The aim is to find the biaxial strain in the (11-20) plane at which the volume per atom of CoNiPd (P3m1) reaches 12.229 Å³, within 0.040 Å³. Calculations with PBEsol in VASP are used to answer this. Runs can be performed at -3, -1.5, 0, +1.5 and +3 %, and at no settings in between.

We start at 0 %, where the calculation yields 11.997 Å³. At this point the result is too low. It is known that stretching a crystal usually gives it more volume. This points the search toward +1.5 %, where the value is 12.232 Å³. Since this falls within the tolerance, the search is finished.